The mean nearest-neighbour distance of BaSrTi2O6 (I4mm) should reach 2.1134 Å, within 0.0030 Å. The biaxial strain in the (001) plane needed for this is found by MACE-MPA-0 calculations in MACE 0.3.16. Runs can be made at -2.4, -1.2, 0, +1.2 and +2.4 % and at no other settings.

The first run, at 0 %, gives 2.0837 Å.

Because stretching a crystal usually moves its atoms apart, a value that is too low points to the next setting, +1.2 %. It gives 2.0981 Å.

A straight line through the last two runs reaches the target at about +2.5 %. The nearest available setting, +2.4 %, gives 2.1124 Å.

With the target of 2.1134 Å met within tolerance, no further run is needed. The search took three runs.